Looking among crystals that contain vanadium for one with the wanted formation energy

Among 11 crystals that contain vanadium, I looked for one with a formation energy of -0.5714 eV/atom to within 0.0200 eV/atom. The calculations were done with PBEsol in GPAW 26.7.0, one candidate at a time.

The table below lists the mean nearest-neighbour distance for each candidate, taken from earlier calculations.

| candidate | mean nearest-neighbour distance (Å) |
|---|---|
| TaVIr2 (P4/mmm) | 2.6623 |
| VSi2 (P6_422) | 2.4773 |
| VCo6Si6 (P6/mmm) | 2.3413 |
| V3Ge (Pm-3n) | 2.4289 |
| BaVO3 (cubic perovskite) | 2.1199 |
| MgV3Cu3Pd (P4mm) | 2.5760 |
| ScTaV2Re2 (Imm2) | 2.6912 |
| Zr2VC3 (P-3m1) | 2.2256 |
| Ti3VSi4 (Pm) | 2.4517 |
| HfVNi2 (P4/mmm) | 2.5370 |
| TiVSi2 (Pmmm) | 2.5427 |

Earlier results for crystals that contain vanadium show that those with a larger mean nearest-neighbour distance mostly have a higher formation energy, so I used that to guide the choice. First came MgV3Cu3Pd. Its formation energy came out at 0.0673 eV/atom. That is too high, so the next candidate has a smaller mean nearest-neighbour distance: V3Ge, with 2.4289 Å. It gave -0.3830 eV/atom. A linear estimate from the last two results points to a mean nearest-neighbour distance of about 2.3674 Å. I took VCo6Si6, the nearest of those left with 2.3413 Å, and got -0.5655 eV/atom. That matches the target of -0.5714 eV/atom within the tolerance, so this is the crystal I was looking for. It took three runs to find it.